Search among crystals of space group Cm that contain nitrogen for a given band gap

Calculations with PBE in CP2K 2026.2 were made for one candidate after another, to find among 9 crystals of space group Cm that contain nitrogen one with a band gap of 2.437 eV within 0.100 eV. The crystal structures had been relaxed beforehand with PBEsol. Each candidate was listed with its mean atomic mass, which was known beforehand.

```
candidate   mean atomic mass (u)
Y3Al3In2N8                    43
ScIn3N4                       56
YSc4In2N7                     43
Al3InN4                       31
AlGa3Sb2N2                    63
Al4InBN6                      26
AlGa3P2N2                     41
AlGa3As2N2                    52
GaAl3N4                       26
```

Since earlier results for crystals of space group Cm that contain nitrogen had mostly paired a higher mean atomic mass with a smaller band gap, this relation was used to pick the next candidate. Calculation began with Y3Al3In2N8, whose band gap came out at 1.229 eV. Since the value was below the target, the search moved to a lower mean atomic mass with Al3InN4, at 31 u, which gave 2.374 eV. This crystal met the tolerance, and the search stopped after two runs.